**In search of the right strain along [0001] under uniaxial stress: the band gap of In6WO12 (R-3)**

Calculations with r2SCAN, performed in VASP, are used to locate the strain along [0001] under uniaxial stress at which In6WO12 (R-3) has a band gap of 2.669 eV, within 0.008 eV. Calculations are available only at the following settings: 0, +1.2, +2.4 and +3.6 %.

An initial run is made at +2.4 %, and it gives 2.551 eV.

Too low, then, though one run cannot tell which way to adjust. A second run at +1.2 % produces 2.607 eV.

Drawing a straight line through the last two points places the target near -0.1 %. The run is made at 0 %, the nearest possible setting, and returns 2.666 eV.

The value is acceptably close to 2.669 eV, and no further runs are required.

The table below lists every run described above, in the order in which the runs were carried out.

| strain (%) | band gap (eV) |
|---|---|
| 2.4 | 2.551 |
| 1.2 | 2.607 |
| 0 | 2.666 |